The question here is which biaxial strain in the (001) plane brings the minimum direct gap of MgTi2O5 (Cmcm) to 2.63 eV, with a tolerance of 0.01 eV. The runs were done with LDA in CP2K 2026.2. Structure relaxation had been done separately, with PBE. Only the settings -2, -1, 0, +1 and +2 % are available for runs.

Starting at 0 %, we get 2.78 eV. Too high so far, and with one point the direction is unknown. The run at +1 % gives 2.70 eV. A linear estimate from the last two runs puts the target near +1.9 %. We run at +2 %, the closest setting available, and get 2.62 eV. This result is close enough to 2.63 eV, so we stop here.